Which of 9 films that contain bromine has an electron affinity of 1.840 eV, within 0.100 eV? We answer this one candidate at a time. Each calculation uses PBEsol in GPAW. From earlier calculations we have the following mean nearest-neighbour distances.

| candidate | crystal structure | film | mean nearest-neighbour distance (Å) |
|---|---|---|---|
| CsCdBr3(10-10) | P6_3/mmc | 6.6 Å | 2.9196 |
| CsPbBr3(010) | Pnma | 6.8 Å | 2.9799 |
| KTiPBr(11-20) | R3m | 3.8 Å | 2.6217 |
| Rb2CuBr2Cl2(001) | Cmce | 3.6 Å | 2.5600 |
| CsBr(110) | CsCl type | 15.0 Å | 3.6429 |
| AgBi2S3Br(010) | P2_1/m | 6.0 Å | 2.5456 |
| CuBr(110) | zinc blende | 4.0 Å | 2.3431 |
| NaAgBrCl(11-20) | R3m | 6.1 Å | 2.5831 |
| K5Br2Cl3(100) | Immm | 6.7 Å | 3.0877 |

Among films that contain bromine, a larger mean nearest-neighbour distance mostly goes with a smaller electron affinity. Earlier results show this. We use it to pick the next candidate.

1. The search begins with CuBr(110). It gives 3.225 eV.
2. The value is too high. We choose CsCdBr3(10-10), whose mean nearest-neighbour distance is larger, at 2.9196 Å. It returns 2.482 eV.
3. Too high. The next candidate needs a larger mean nearest-neighbour distance. We take K5Br2Cl3(100), at 3.0877 Å. The result is 1.584 eV.
4. A straight line through the last two results puts the target at a mean nearest-neighbour distance of about 3.0398 Å. Among those left, CsPbBr3(010) comes nearest, at 2.9799 Å. It gives 2.446 eV.

The search ends without a match. The results so far and the search rule place the wanted crystal at a mean nearest-neighbour distance between 2.9799 Å and 3.0877 Å. None of the untried candidates lies in that range. The closest result is that of K5Br2Cl3(100), at 1.584 eV.